The question here is at which share of Se replaced by S the lattice parameter b of In2TeSe (single layer) reaches 21.3697 Å, within 0.0200 Å. We answer it with r2SCAN calculations in VASP. The available settings are limited to 0, 33.3, 66.7 and 100 %.

At 100 %, the first calculation yields 21.2307 Å.
The value from the first run, made at one end of the range of settings, is too low. The remaining candidates all lie on one side of it. Taking 33.3 % next, we get 21.5523 Å.
The last two runs, joined by a straight line, put the target at roughly 71 %. At 66.7 %, the closest setting to that, the result is 21.3674 Å.
The result falls within the tolerance, so the search is finished after three runs.